# Search over biaxial strain in the (001) plane for a chosen density of Sr2PdO3 (Immm)

At which biaxial strain in the (001) plane does the density of Sr2PdO3 (Immm) come to 5.76 g/cm³, within 0.02 g/cm³? The search answers this with PET-OMat-S calculations in UPET. Calculations are available only at 0, +1.2, +2.4 and +3.6 %.

The starting point is +3.6 %. There the value is 5.57 g/cm³. A result that is too low calls for a change of setting. The change is chosen because stretching a crystal usually lowers its density. +1.2 % is taken next. It yields 5.77 g/cm³. The target of 5.76 g/cm³ is reached within the tolerance. The search ends after two runs.